The formation energy of crystals that contain bromine and the search for a wanted value

Among 9 crystals that contain bromine, the task is to identify a crystal whose formation energy equals −1.164 eV/atom within 0.060 eV/atom. Each candidate in turn is calculated with PBEsol in VASP.

The following table collects the mean nearest-neighbour distance of every candidate, taken from earlier calculations.

```json
[
  {"candidate": "CsBrO3 (R3m)", "mean nearest-neighbour distance (Å)": 1.98},
  {"candidate": "Au2BrO3 (R-3m)", "mean nearest-neighbour distance (Å)": 2.19},
  {"candidate": "Zn2AsBr (P3m1)", "mean nearest-neighbour distance (Å)": 2.43},
  {"candidate": "Li4H8IBr2ClO4 (Pm)", "mean nearest-neighbour distance (Å)": 1.47},
  {"candidate": "Ca4SbBr2N (I-4m2)", "mean nearest-neighbour distance (Å)": 2.69},
  {"candidate": "CsYBr2Cl2 (R3m)", "mean nearest-neighbour distance (Å)": 2.88},
  {"candidate": "CsScBr3 (cubic perovskite)", "mean nearest-neighbour distance (Å)": 2.90},
  {"candidate": "Li6Br3N (Fm-3m)", "mean nearest-neighbour distance (Å)": 2.21},
  {"candidate": "CsPbBrCl2 (P4/mmm)", "mean nearest-neighbour distance (Å)": 3.07}
]
```

For crystals that contain bromine, it is known from earlier results that the mean nearest-neighbour distance and the formation energy mostly move in opposite directions: those with a larger mean nearest-neighbour distance tend to have a lower formation energy. This served as a guide in choosing.

The first calculation is made for Au2BrO3 and gives 0.038 eV/atom. With the result too high, CsPbBrCl2 is chosen next for its larger mean nearest-neighbour distance of 3.07 Å. It gives −1.489 eV/atom. The last two results define a straight line that reaches the target at a mean nearest-neighbour distance of about 2.88 Å. Of the candidates not yet calculated, CsYBr2Cl2 (2.88 Å) is closest, and its result is −2.075 eV/atom. The result for CsYBr2Cl2 moved away from the target, contrary to the rule of thumb, which shows that the mean nearest-neighbour distance is not the only factor. The search nevertheless continues. With the result too low, Li6Br3N is chosen next for its smaller mean nearest-neighbour distance of 2.21 Å. It gives −1.137 eV/atom. At −1.137 eV/atom, Li6Br3N falls within the tolerance, and it is taken as the answer. In all, four runs were needed.